# Searching crystals that contain selenium for a chosen band gap

Using RPBE in Elk 10.4.9, we search 9 crystals that contain selenium for one with a band gap of 2.26 eV, allowing a deviation of 0.09 eV. Candidates are calculated one at a time. Before these calculations, the structures had been relaxed with another method, PBE.

We already have the mean atomic mass for all candidates, as listed below.

| candidate | structure | mean atomic mass (u) |
|---|---|---|
| Zn2SeS | R-3m | 60.4 |
| KNaSe | half-Heusler | 47.0 |
| Hg2SeS | R-3m | 128.1 |
| CdSe | wurtzite | 95.7 |
| Pb2SeS | R-3m | 131.4 |
| Sr2PtSeO6 | I4/m | 54.5 |
| MgSe | wurtzite | 51.6 |
| GaInTeSe | P4/mmm | 97.8 |
| GaAgTeSe | P4/mmm | 96.0 |

In earlier results for crystals that contain selenium, the mean atomic mass and the band gap mostly move in opposite directions, so a higher mean atomic mass points to a smaller band gap. This guides the choice.

We begin with GaInTeSe. Its band gap comes out as 0.00 eV.

Too low. The next choice is KNaSe, with a lower mean atomic mass of 47.0 u, and it yields 2.25 eV.

This result meets the tolerance, so this crystal is the one we wanted.